The task in this entry is to find the pressure at which the lattice parameter c of MgGeO3 (C2/c) comes to 5.1729 Å, with a tolerance of 0.0040 Å. I use PBE in GPAW. I can only run calculations at the following settings: 0, 1.5, 3, 4.5 and 6 GPa.

The run at 4.5 GPa comes first and gives 5.1878 Å.

I next try 6 GPa, because the current value is too high and pressure usually shortens the lattice parameters. The run gives 5.1714 Å.

This is within the tolerance, so I stop here.

If I interpolate between the runs, exactly 5.1729 Å falls at roughly 5.86 GPa.